This search looked for a band gap of 2.05 eV, within 0.10 eV, among 11 crystals of space group I-4. The band gap was computed candidate by candidate with r2SCAN in VASP 6.6.1. Each candidate's mean atomic mass was available in advance and is tabulated here.

| candidate | mean atomic mass (u) |
|---|---|
| ZnGa2Se4 | 74.39 |
| Zn5Te4Se | 91.63 |
| ScZn2PN4 | 32.84 |
| ScAlIn2N4 | 44.70 |
| Ba2WTeO8 | 59.51 |
| TlFeAg2S4 | 75.53 |
| Sc2CuAgS4 | 48.70 |
| ZrSi4GeN8 | 27.73 |
| VBO4 | 20.96 |
| TiHg2Se4 | 109.28 |
| Ga2CdSe4 | 81.11 |

The search drew on earlier results for crystals of space group I-4, in which a higher mean atomic mass mostly coincided with a smaller band gap.

Candidate 1, Ga2CdSe4, gave a band gap of 1.93 eV. The result lay below the target. The next candidate, TlFeAg2S4, had a lower mean atomic mass (75.53 u) and gave 0.00 eV. The result for TlFeAg2S4 moved away from the target, against the rule of thumb, so the mean atomic mass was not all that counted. The search continued. Since the value fell short of the target, VBO4 was chosen for its lower mean atomic mass of 20.96 u. Its result was 3.27 eV. A straight line through the last two results put the target at a mean atomic mass of about 41.32 u. Of the remaining candidates, ScAlIn2N4 came nearest (44.70 u) and gave 2.07 eV. It matched 2.05 eV within the tolerance, which identified it as the crystal looked for. The search took four runs.